## Finding a crystal with a chosen volume per atom among crystals of space group P3m1

Which of 11 crystals of space group P3m1 has a volume per atom of 22.118 Å³, within 0.500 Å³? We calculate the volume per atom for one candidate at a time, using r2SCAN+rVV10 in VASP.

We start from what is known. The following table lists the mean atomic mass of each candidate.

| candidate | mean atomic mass (u) |
|---|---|
| CaAlSiH | 24.04 |
| GdAlO3 | 46.45 |
| Mo4Te3Se3S2 | 88.97 |
| SiGe3 | 61.49 |
| HfMoTeSe3 | 106.49 |
| MnFe2Co | 56.39 |
| SiGe8C7 | 43.33 |
| Ge3C | 57.48 |
| GaGeBi3Se7 | 110.17 |
| GaInAsN | 68.37 |
| HfSeS | 96.51 |

For crystals of space group P3m1, earlier results suggest a pattern. Where the mean atomic mass is higher, the volume per atom is mostly larger as well. We let this guide the search. We start the search with GaInAsN and obtain 18.870 Å³. The value is below the target. We therefore choose Mo4Te3Se3S2, which has a higher mean atomic mass of 88.97 u, and obtain 21.733 Å³. We are now within the tolerance, so this is the crystal the search was meant to find.